Here we search 13 crystals that contain zinc for one with a shear modulus of 15 GPa, accepting a deviation of 2 GPa. The calculations, made one candidate at a time, use MACE-MPA-0 in MACE 0.3.16. We start from earlier calculations, which provide the mean nearest-neighbour distance of each candidate. The following table summarizes them.

```
candidate	structure	mean nearest-neighbour distance (Å)
Nb6ZnSn	Pm-3	2.668
Zn2Pb3SeS4	R3m	2.549
ZnAl4Ni	I422	2.544
Li6ZnCl8	Fm-3m	2.541
Zn3CuO4	Amm2	1.990
Mg2Zn2TeS3	Amm2	2.451
Mg4Zn3HgTe6Se2	Cm	2.653
EuZnS2	R-3m	2.704
LaZn3O4	P-43m	2.107
Mg2ZnCd3O6	C2/m	2.218
ZnAlNi6C2	P4/mmm	2.031
Zn2AgBO4	I-42m	1.738
ZnCdSn2Sb4	Aem2	2.724
```

To choose among the candidates, we can draw on earlier results for crystals that contain zinc. In these, crystals with a larger mean nearest-neighbour distance mostly have a lower shear modulus.

For the first run we choose Mg2ZnCd3O6, and obtain 57 GPa. The result lies above the target. We therefore turn to ZnCdSn2Sb4, which has a larger mean nearest-neighbour distance of 2.724 Å, and obtain 11 GPa. From a straight line through the last two results we estimate a mean nearest-neighbour distance of about 2.680 Å. The best match among the remaining crystals is Nb6ZnSn (2.668 Å), for which we find 56 GPa. We are above the target, so we look for a larger mean nearest-neighbour distance. The choice falls on EuZnS2, with 2.704 Å, which gives 15 GPa. This crystal meets the target within the tolerance, which concludes the search.